Goal: a lattice thermal conductivity at 300 K of 6.0 W/(m K) for CaMg2Sb2 (P-3m1), within 0.1 W/(m K), by tuning the pressure. Calculations: PET-OMAD-S in UPET 0.3.1. I can only run the calculations at 0, 1, 2 and 3 GPa.

First setting tried: 0 GPa. Result: 4.4 W/(m K). My starting point was already at the end of the range, and the result there was too low. That leaves only one direction to go, so the next run was 1 GPa, which gave 5.2 W/(m K). The last two runs, joined by a straight line, point to about 2.0 GPa. The closest I can take is 2 GPa, which gives 6.0 W/(m K). This is within tolerance, so the search ends after three runs.